Task: find which of 17 crystals that contain aluminium has a band gap of 2.19 eV, within 0.20 eV. The band gap is calculated for one candidate at a time, with PBE+D3(BJ) in PySCF. Structures were not relaxed in these runs. They had been relaxed earlier with PBEsol.

Known mean atomic mass for all candidates:

| candidate | mean atomic mass (u) |
|---|---|
| Al2BP3 (C222) | 26 |
| GaAlN2 (P4/mmm) | 31 |
| AlN (wurtzite) | 20 |
| AlP (zinc blende) | 29 |
| Al4SbAs2P (R3m) | 51 |
| Al2B3As5 (R3m) | 46 |
| Al3BP4 (P-43m) | 27 |
| Al2AsP (R3m) | 40 |
| GaAlAs2 (P-4m2) | 62 |
| AlInAs2 (P-4m2) | 73 |
| AlN (rock salt) | 20 |
| AlP (wurtzite) | 29 |
| Al2SbAs (P-4m2) | 63 |
| AlGa2Sb3 (P3m1) | 89 |
| GaAlSb2 (P-4m2) | 85 |
| Al2BP3 (I-4m2) | 26 |
| AlGa2N3 (P3m1) | 35 |

The choice follows a trend seen in earlier results. For crystals that contain aluminium, those with a higher mean atomic mass mostly have a smaller band gap. We start with Al2B3As5. Result: 0.28 eV. Too low, so we look for a lower mean atomic mass. AlN (wurtzite) has 20 u. It gives 4.30 eV. A linear estimate puts the target at about 34 u in mean atomic mass. The nearest candidate left is AlGa2N3, with 35 u. Result: 2.30 eV. This is the crystal that was looked for. The search ends after three runs.